Question: which of 11 crystals that contain selenium reaches a formation energy of -0.3671 eV/atom, within 0.0200 eV/atom? Candidates are taken one by one and calculated with PBEsol in GPAW. For every candidate the mean atomic mass is known in advance. It is given in the table below.

```
candidate    structure  mean atomic mass (u)
Zn10TeSe8S          Cm                 72.26
Sn2Pb2Te3Se       C2/m                139.20
Cd2TeSe         Pmn2_1                107.85
BiSbTe2Se           Cm                132.98
Sc2GeSeS3         Imm2                 48.24
LiMn4AlSe8       F-43m                 63.25
Na3PSe2S2         P2_1                 40.25
HgSn3Te3Se        Amm2                127.31
Pb3Te2Se         P-6m2                159.30
MoSnSe4            I-4                 88.42
CaMn2Se4        spinel                 66.55
```

The choice is guided by a trend seen earlier for crystals that contain selenium. Those with a higher mean atomic mass mostly show a higher formation energy.

Candidate 1 is Sc2GeSeS3. The calculation gives -1.3581 eV/atom. Too low, so a higher mean atomic mass is wanted next. Pb3Te2Se, with 159.30 u, gives -0.3649 eV/atom. The result is within the tolerance. This is the crystal we were searching for.